# The biaxial strain in its plane at which TaS2 (single layer) attains a given minimum optical phonon frequency

At what biaxial strain in its plane does the minimum optical phonon frequency of TaS2 (single layer) come to 212.30 cm⁻¹, within 0.50 cm⁻¹? This is settled by calculations with PET-MAD-S 1.6 in UPET 0.3.1. Calculations are available only at 0, +0.75, +1.5 and +3 %.

A first calculation at 0 % gives 217.24 cm⁻¹.
The value from the first run, made at an extreme setting, exceeds the target. With the search thus confined to one side, +1.5 % follows and gives 212.17 cm⁻¹.
This is close enough to the target, and two runs suffice.